Here is the search for an electron affinity of 4.34 eV, within 0.05 eV, among 8 films with (110) faces. The electron affinity was calculated for one candidate at a time, with PBEsol in GPAW 26.7.0 with local orbitals. The structures had already been relaxed with r2SCAN before any of these calculations. The candidates' band gaps, from calculations done earlier, are set out in this table:

\begin{tabular}{lrrr}
\hline
candidate & crystal structure & film & band gap (eV) \\
\hline
SiO2(110) & C222\_1 & 13.1 Å & 2.169 \\
MgGeP2(110) & I-42d & 8.2 Å & 1.019 \\
Ba2YNbO6(110) & Fm-3m & 9.0 Å & 2.214 \\
SiGe(110) & zinc blende & 7.8 Å, H-capped & 1.240 \\
SnPbTe2(110) & P4/mmm & 9.5 Å & 0.397 \\
CdGeP2(110) & I-42d & 8.1 Å & 0.937 \\
Ta2O5(110) & C2/c & 9.1 Å & 2.889 \\
BAs(110) & zinc blende & 15.2 Å & 0.296 \\
\hline
\end{tabular}

Within films with (110) faces, earlier results point to a smaller electron affinity for those with a larger band gap in most cases, so I used that as a guide.

1. CdGeP2(110) was calculated first and gave an electron affinity of 4.42 eV.
2. Since the result is above the target, I picked MgGeP2(110), whose band gap is larger, at 1.019 eV. It came out at 4.36 eV.

This crystal fits the target, so no further candidates needed checking.